For ScAl2 (cubic Laves), we look for the pressure at which the lattice parameter a equals 7.506 Å to within 0.010 Å. Each run uses PBE in GPAW. Runs are possible only at 0, 3, 6 and 9 GPa, so the answer is limited to these settings.

At 0 GPa, the first result is 7.585 Å. Setting 6 GPa is tried next and gives 7.435 Å. The choice follows from the last result being too high, since pressure usually shortens the lattice parameters. From the last two runs, a linear estimate gives 3.2 GPa. At 3 GPa, the closest available setting, the result is 7.505 Å. That meets the target of 7.506 Å within the tolerance. The search ends after three runs.